Determining the biaxial strain in the (10-10) plane needed for a given mean nearest-neighbour distance of Al4SbAs3 (R3m)

The task is to find the biaxial strain in the (10-10) plane at which Al4SbAs3 (R3m) has a mean nearest-neighbour distance of 2.496 Å, allowing a deviation of 0.002 Å. To do so, we perform calculations with PBEsol in Quantum ESPRESSO. The available settings are limited to 0, +1.2, +2.4 and +3.6 %, and the answer must be sought among these.

Our starting point is 0 %, which gives 2.481 Å.

The current value is too low. From physics we expect the following: stretching a crystal usually moves its atoms apart. Following this, we continue with +1.2 % and obtain 2.496 Å. The value agrees with the target of 2.496 Å within the tolerance, which concludes the search after two runs.